The aim is to find the strain along [110] under uniaxial stress at which the minimum direct gap of ZrTiPb2O6 (P4mm) equals 2.83 eV to within 0.02 eV. I use PBE calculations carried out with GPAW 26.7.0. I could only run calculations at -3, -2, -1 and 0 %, so the answer is restricted to these settings.

I begin at -1 %, where I find 2.60 eV. This is too low, and a single run does not show which direction to take, so I run a second calculation at -3 %. It gives 2.84 eV. The run at -3 % gives 2.84 eV and thus meets the target. In total, I needed two runs.